We search 12 crystals that contain cobalt for a Debye temperature of 384.62 K, allowing 4.00 K. The candidates are calculated one after another with EAM, using LAMMPS 22 Jul 2025.

The mean nearest-neighbour distance of the candidates, from earlier calculations, is as follows.

| candidate | mean nearest-neighbour distance (Å) |
|---|---|
| Co3AgW2 (R-3m) | 2.584 |
| CoNiPd2 (Cmmm) | 2.637 |
| Co2Ni2CuPd3 (Pmm2) | 2.561 |
| FeCo2Ni (I-4m2) | 2.508 |
| Ta8CoNi3 (P422) | 2.567 |
| CoCu2Ag (P3m1) | 2.571 |
| CoCuPdPt (Pmmm) | 2.602 |
| FeCo4 (I4/mmm) | 2.509 |
| Co2Ni3Pd (P3m1) | 2.503 |
| FeCoPd (I4mm) | 2.531 |
| FeCo6Pt (P4/mmm) | 2.507 |
| FeCo2Pd3 (Cm) | 2.586 |

The choice is guided by earlier results for crystals that contain cobalt, in which a larger mean nearest-neighbour distance mostly comes with a lower Debye temperature.

The first candidate is FeCoPd, with a Debye temperature of 310.14 K.

The result is below the target. We therefore turn to a crystal with a smaller mean nearest-neighbour distance, namely Co2Ni3Pd (2.503 Å), and obtain 383.17 K.

The search is therefore complete after two runs, and this crystal is the answer.